The aim is to identify the share of Ti replaced by Hf for which Ti3NbO8 (C2/m) exhibits a volume per atom of 11.1 Å³ within 0.1 Å³. The calculations employ PBE as implemented in VASP 6.6.1. The available runs are restricted to settings of 0, 33.3, 66.7 and 100 %.

A first calculation is made at 100 %, giving 12.5 Å³. A result that is too high at the outermost setting leaves only one direction open. The subsequent run therefore used 33.3 %, for which the value was 11.6 Å³. Moving further in the same direction, a run at 0 % is performed, giving 11.0 Å³. The value thus meets the target of 11.1 Å³ within the stated tolerance, and the search ends here after three runs.

The runs described above are listed below in the order in which they were carried out.

| share replaced (%) | volume per atom (Å³) |
|---|---|
| 100 | 12.5 |
| 33.3 | 11.6 |
| 0 | 11.0 |